Task: among 9 crystals with the Heusler structure that contain silver, find one with a longitudinal speed of sound of 3.680 km/s, within 0.030 km/s. Method: PET-OMAD-S. Program: UPET. One candidate per run.

Earlier calculations give the mean nearest-neighbour distance of each candidate. The table lists them.

```
candidate  mean nearest-neighbour distance (Å)
Y2AgAu                                    3.08
YAlAg2                                    2.92
LaMg2Ag                                   3.13
LiTiAg2                                   2.74
YInAg2                                    2.98
LiAlAg2                                   2.70
Y2TlAg                                    3.17
MgScAg2                                   2.88
LiAg2Si                                   2.67
```

Earlier data on crystals with the Heusler structure that contain silver: mean nearest-neighbour distance and longitudinal speed of sound mostly move in opposite directions. So a larger mean nearest-neighbour distance points to a lower longitudinal speed of sound. This guides the selection. The search starts with LiAlAg2. Result: 4.250 km/s. The last result is too high, so the search moves to a larger mean nearest-neighbour distance. YInAg2 (2.98 Å) gives 3.688 km/s. The result is within the tolerance. This crystal is the answer. The search took two runs.